**The work function across films that contain silicon: a search for one value**

The task: find, among 12 films that contain silicon, a crystal whose work function is 4.70 eV, within 0.05 eV. Each candidate gets its own LDA calculation in VASP.

From earlier calculations, each candidate has the following mean nearest-neighbour distance:

```
candidate	crystal structure	film	mean nearest-neighbour distance (Å)
Hf10Ga2Si3(101)	–	10 Å, Ga at the surface	2.683
Ti2Ni2SiGe(100)	Pmn2_1	7.3 Å	2.340
MoSiGe(110)	I4mm	4.6 Å	2.505
Si2Sn(110)	I4_1/amd	8.7 Å	2.477
TiVSi4(001)	–	8 Å, V at the surface	2.441
TiSi2(100)	Fddd	3.6 Å	2.430
MnSi(001)	P2_13	6.7 Å	2.303
MgAl2InSi2(100)	Pmn2_1	7.9 Å	2.614
CoNi2Si6(100)	Immm	7.5 Å	2.290
TiMoSi2(010)	P2_1/m	4.0 Å	2.503
PdPtSi2(010)	P2_1/m	3.6 Å	2.398
TiSi(100)	Pnma	9.6 Å	2.426
```

Earlier results on films that contain silicon point to a trend: where the mean nearest-neighbour distance is larger, the work function is mostly smaller. This trend guides the choice.

1. First we calculate TiVSi4(001), which gives a work function of 4.32 eV.
2. The value is too low. Next comes Ti2Ni2SiGe(100), whose mean nearest-neighbour distance of 2.340 Å is smaller, and it gives 4.69 eV.

With this crystal the search is complete after two runs, since it is the one we are looking for.